This section searches 12 crystals of space group R3m for one with an elastic constant C33 of 163.00 GPa within 9.00 GPa. Each candidate's elastic constant C33 is calculated in turn with MACE-MPA-0, using MACE.

The candidates and their mean nearest-neighbour distance, as obtained in earlier calculations, are tabulated below.

| candidate | mean nearest-neighbour distance (Å) |
|---|---|
| NbVPC | 2.206 |
| Li4ZnIn2Co | 2.698 |
| InBP2 | 2.135 |
| NiCu2Pt | 2.556 |
| HfTaSiC | 2.346 |
| LiFeO2 | 2.090 |
| GaAuTe2 | 2.688 |
| Al8SbP7 | 2.389 |
| MgMnSe2 | 2.573 |
| Hf4TeS7 | 2.579 |
| MnCrTe2 | 2.739 |
| TaCo3CuW | 2.493 |

For crystals of space group R3m, previous results indicate that the elastic constant C33 is mostly lower where the mean nearest-neighbour distance is larger, and the search makes use of this.

Starting with Hf4TeS7 gives an elastic constant C33 of 82.19 GPa. With the value below the target, a candidate with a smaller mean nearest-neighbour distance is needed, and Al8SbP7 (2.389 Å) gives 162.40 GPa. This crystal is therefore the one being looked for.